The search looks among 11 crystals of space group Pmmm for one with a shear modulus of 48.5 GPa ± 2.0 GPa. Candidates are calculated one by one with MACE-MPA-0 in MACE.

The candidates and their mean nearest-neighbour distances, as obtained in earlier calculations, are as follows.

```
candidate    mean nearest-neighbour distance (Å)
Hf4AlGaPt2                                2.9099
Ge2Pb2Te3Se                               3.0812
TaNb3O8                                   2.0227
HfTiV2O8                                  1.9714
TaInB4                                    2.0316
FeCoPt2                                   2.6770
ZrTaSi2                                   2.6560
Hf3VN4                                    2.2078
MnFe4Pd2Pt                                2.6633
ScZrGa2                                   2.9486
TiTaNb2O8                                 2.0166
```

For crystals of space group Pmmm, earlier results indicate that the shear modulus is mostly lower where the mean nearest-neighbour distance is larger. The choice of candidates follows this trend.

The first candidate is ZrTaSi2, with a shear modulus of 54.6 GPa.

Above target, so the search moves to FeCoPt2, with a larger mean nearest-neighbour distance (2.6770 Å), and obtains 95.4 GPa.

The result for FeCoPt2 moved away from the target, against the rule of thumb, so the mean nearest-neighbour distance is not all that counts. The search continues. Since the value is above the target, the next candidate has a larger mean nearest-neighbour distance: ScZrGa2 at 2.9486 Å, giving 49.8 GPa.

The search therefore ends: this is the crystal sought.